We determine the biaxial strain in the (001) plane at which the mean nearest-neighbour distance of CdTe (zinc blende) reaches 2.815 Å within 0.001 Å, using r2SCAN+D3(BJ) calculations in GPAW 26.7.0. Calculations are available only at the following settings: -1.5, -0.75, 0, +0.75 and +1.5 %.

The first setting, +0.75 %, yields 2.820 Å.

It is known that stretching a crystal usually moves its atoms apart. As the value so far is too high, the search moves to −0.75 %, which gives 2.812 Å.

The linear estimate is −0.19 %. The nearest setting, 0 %, is calculated next and gives 2.816 Å.

This lies within the tolerance, and the search ends.